Which of the films that contain copper reaches a target work function

Among 10 films that contain copper, we look for a crystal whose work function equals 3.8 eV within 0.1 eV. Each candidate is calculated in turn with PBEsol in GPAW.

Earlier calculations report the mean nearest-neighbour distance of all candidates, and the table below summarises these values.

| candidate | crystal structure | film | mean nearest-neighbour distance (Å) |
|---|---|---|---|
| Al3NiCu(11-20) | P3m1 | 8.1 Å | 2.41 |
| Al2Cu(001) | P2/m | 6.5 Å | 2.63 |
| Al3Cu2(0001) | P-3m1 | 15.0 Å | 2.48 |
| TiAl2Cu(110) | P4/mmm | 6.0 Å | 2.60 |
| TiCu(100) | P4/nmm | 9.2 Å | 2.54 |
| LuInCu2(110) | Heusler | 4.6 Å | 2.71 |
| AlCuAg2(100) | I-4m2 | 7.7 Å | 2.67 |
| CoNiCuRu(100) | I-4m2 | 5.3 Å | 2.45 |
| CuO(101) | P4_2/mmc | 10.1 Å | 1.88 |
| CuRhO2(11-20) | R-3m | 4.6 Å | 1.85 |

The choice follows a trend from earlier results for films that contain copper: those with a larger mean nearest-neighbour distance mostly show a smaller work function. Starting with CuO(101), we find a work function of 5.5 eV. This is too high, so we turn to a crystal with a larger mean nearest-neighbour distance: LuInCu2(110), with 2.71 Å, gives 3.7 eV. The result identifies this crystal as the one sought.